Which of 15 crystals that contain indium has an effective hole mass of 0.14 mₑ, within 0.02 mₑ? We calculate the effective hole mass with LAK in VASP 6.6.1, one candidate at a time. The atomic positions and cells were first relaxed with r2SCAN.

Earlier calculations give the minimum direct gap of each candidate:

| candidate | minimum direct gap (eV) |
|---|---|
| AlGa3InP5 (R3m) | 2.0 |
| AlInCdTe4 (I-4) | 2.0 |
| Al2InBAs4 (Cm) | 0.5 |
| In5SbAs3P (Cm) | 0.4 |
| Al2InBP4 (Cm) | 1.0 |
| Al3InSb2P2 (R3m) | 1.2 |
| GaInP2 (Pmn2_1) | 2.0 |
| YScIn2N4 (Pm) | 1.9 |
| AlIn5As6 (Cm) | 0.9 |
| In8As5P3 (Pm) | 0.9 |
| GaInSb2 (Pmn2_1) | 0.3 |
| Al3In2B3N8 (Pm) | 2.7 |
| Al2InBN4 (Cm) | 2.8 |
| Al3GaInP5 (R3m) | 2.2 |
| Ba3In2Se3O3 (Imm2) | 1.0 |

Earlier results for crystals that contain indium give a useful rule. A larger minimum direct gap mostly comes with a larger effective hole mass. So the minimum direct gap guides the choice.

We calculate Al3In2B3N8 first. It gives 0.67 mₑ. Since the result is too high, we choose a crystal with a smaller minimum direct gap. This is AlIn5As6, at 0.9 eV. Its result is 0.14 mₑ. Done. AlIn5As6 has 0.14 mₑ, close enough to 0.14 mₑ. In total: two runs.